### Which of the crystals of 5 elements comes closest to the target effective electron mass

The question for this part of the work was which of 12 crystals of 5 elements reaches an effective electron mass of 0.49 mₑ, within 0.05 mₑ. We answered it with LAK calculations in VASP 6.6.1, one candidate after another. We took the crystal structures as relaxed earlier with r2SCAN. Earlier calculations have already given the band gap for every candidate, and these values are collected in the following table.

```
candidate       structure  band gap (eV)
Mg2Zn2SiGeO8           Cm            3.0
CdHg3Pb2Te4Se2         Cm            0.9
BaSrHfTiO6           Pmmm            3.0
K2Na2H4SeS3            Cm            3.6
GeP2H5CI3            Amm2            1.3
Al2In2SbAs2P           Pm            0.9
BaCaGe2H4O8           I-4            4.9
BaSrHfSnO6           P4/n            5.2
Cd3HgPb2Te4Se2         Cm            1.3
CaMg4PbS6O24          P-3            5.6
CdHgPbTe2Se            Cm            1.0
SrHf2Si6PbO18        P312            4.6
```

Earlier results for crystals of 5 elements show that those with a larger band gap mostly also have a larger effective electron mass, and this was used to guide the choice of candidates.

1. We began with SrHf2Si6PbO18 and obtained an effective electron mass of 1.42 mₑ.
2. The result was too high. We therefore chose a candidate with a smaller band gap, Mg2Zn2SiGeO8 with 3.0 eV, and obtained 0.36 mₑ.
3. This is too low, so we turned next to a crystal with a larger band gap, namely K2Na2H4SeS3, whose band gap is 3.6 eV. It gave 0.38 mₑ.

After three runs, the search closes without finding the crystal it was looking for. The rule behind the search, applied to the results so far, calls for a band gap between 3.6 eV and 4.6 eV, but no candidate that remains untried lies within those bounds. Of the crystals computed, K2Na2H4SeS3 came closest, with 0.38 mₑ.